The goal is a band gap of 2.544 eV, with a tolerance of 0.100 eV. We go through 12 crystals of three elements one at a time and calculate the band gap with PBE+D3 in CP2K.

The following table lists the formation energy for each candidate, taken from earlier calculations.

```
candidate             formation energy (eV/atom)
In2SeS (P-6m2)                            −0.592
GaGeSn2 (Cm)                               0.070
MgZnBr4 (Cmmm)                            −1.253
Si3GeO8 (P2/m)                            −2.374
LuGa3O6 (Cm)                              −2.265
AlInC (half-Heusler)                       1.195
AlIn3O6 (R3)                              −1.911
GaIn3P4 (P-43m)                           −0.295
Ca2SnO4 (Pbam)                            −2.453
AgAuTe4 (P2/c)                            −0.038
CuAg5Sn2 (Pm)                             −0.002
KInSe2 (I-42d)                            −0.955
```

For crystals of three elements, earlier results indicate that the formation energy and the band gap mostly move in opposite directions. The search therefore picks candidates by their formation energy. A calculation on MgZnBr4 opens the search and returns 1.883 eV. Too low, so we turn to AlIn3O6, whose formation energy of −1.911 eV/atom is lower. It gives 1.512 eV. With AlIn3O6, the result moves the wrong way despite the rule of thumb. Other factors besides the formation energy matter, and the search goes on. To bring the result up toward the target, we choose a lower formation energy: Ca2SnO4 with −2.453 eV/atom, giving 2.597 eV. That identifies the crystal in question, which ends the search after three runs.